Among 14 crystals of space group Cm, one with a mean nearest-neighbour distance of 1.91 Å is sought, within 0.03 Å. The mean nearest-neighbour distance comes from PBE runs in CP2K, one candidate after the other. The table lists the known mean atomic mass for each candidate.

```
candidate      mean atomic mass (u)
Sc2HfGeO7                     41.18
Si2Ge2SnC                     55.36
Si6GeC3                       27.72
Nb3As3I2Br                    93.02
Zn4CdTe2Se2S                  81.91
Ga5AsP3N                      53.05
Al4Ru3                        58.73
Ge2BiSbTe2Se3                107.57
AlBAs2                        46.91
Ti5Nb                         55.37
Al6Co2RhRu3                   57.16
Ni3Sn2Bi2                    118.78
MnZn5Te4Se2                   87.52
CoNiPt6Si8                    94.55
```

In earlier results for crystals of space group Cm, mean atomic mass and mean nearest-neighbour distance mostly rise together. A candidate with a higher mean atomic mass is therefore expected to have a larger mean nearest-neighbour distance. First: AlBAs2. Result: 2.18 Å. Above the target. Si6GeC3 has a lower mean atomic mass, 27.72 u, and gives 1.91 Å. This crystal meets the target of 1.91 Å, and the search ends after two runs.